We have 12 crystals of space group I-4m2 that contain sulfur to choose from. We want one with a band gap of 1.792 eV, give or take 0.070 eV. Each candidate is calculated in turn with PBE+D3(BJ) in CP2K. Each candidate comes with a known mean atomic mass, listed here:

| candidate | mean atomic mass (u) |
|---|---|
| Hg3SeS2 | 124.1 |
| Hg5TeSe2S2 | 135.3 |
| Cd5TeSe2S2 | 91.2 |
| In2CuPS2 | 64.7 |
| Cd3SeS2 | 80.1 |
| Mg5TeSe2S2 | 47.1 |
| Zn3SeS2 | 56.5 |
| LaAlS3 | 52.4 |
| Mg3SeS2 | 36.0 |
| In2CuAsS2 | 72.0 |
| Zn5TeSe2S2 | 67.7 |
| Zn2CdS3 | 56.6 |

To choose, we use what earlier results show for crystals of space group I-4m2 that contain sulfur. Those with a higher mean atomic mass mostly have a smaller band gap.

First candidate: In2CuPS2. Its band gap is 0.000 eV. The result is too low. We move to a lower mean atomic mass and take Mg3SeS2 (36.0 u). It gives 2.775 eV. From the last two results, a straight line points to a mean atomic mass of roughly 46.2 u. We take Mg5TeSe2S2, with 47.1 u, as the closest. It gives 1.831 eV. The search is over after three runs: this crystal is the one we were looking for.